# Searching crystals that contain tantalum for a target effective electron mass

We search 13 crystals that contain tantalum for an effective electron mass of 1.3 mₑ, allowing 0.1 mₑ. One candidate at a time is calculated with LDA in VASP. Earlier calculations give the band gap of each candidate:

| candidate | band gap (eV) |
|---|---|
| TaAgO3 (cubic perovskite) | 1.57 |
| TaNbCu2O6 (R32) | 0.53 |
| Ca2TaAlO6 (I4/m) | 4.01 |
| Cs2RbTaO8 (I-42m) | 3.40 |
| TaSn2BiO6 (R-3) | 1.84 |
| TaAlSiGeO8 (I-4m2) | 3.73 |
| TaInGe2O6 (Fm-3m) | 1.61 |
| RbLiTa2O6 (Pmm2) | 2.03 |
| ScTaGe2O6 (Fm-3m) | 1.68 |
| BaNaZrTaO6 (F-43m) | 2.64 |
| YTaGe2O6 (Fm-3m) | 1.35 |
| LuTaGe2O6 (Fm-3m) | 1.47 |
| TaPb2BiO6 (R-3) | 1.90 |

Earlier results for crystals that contain tantalum show that those with a larger band gap mostly have a larger effective electron mass. This guides the choice of the next candidate.

1. For the first candidate, TaSn2BiO6, the result is 1.1 mₑ.
2. The result is too low. With a larger band gap of 2.64 eV, BaNaZrTaO6 is next and gives 0.4 mₑ.
3. The rule of thumb fails for BaNaZrTaO6, whose result moved away from the target. The band gap is therefore not the only thing that counts. To raise the result, we choose TaAlSiGeO8, whose band gap of 3.73 eV is larger. The calculation gives 0.9 mₑ.
4. The value falls short of the target. A crystal with a larger band gap is next, Ca2TaAlO6 with 4.01 eV, and it gives 1.2 mₑ.

Its value matches the target of 1.3 mₑ within the tolerance, so this is the crystal we were looking for.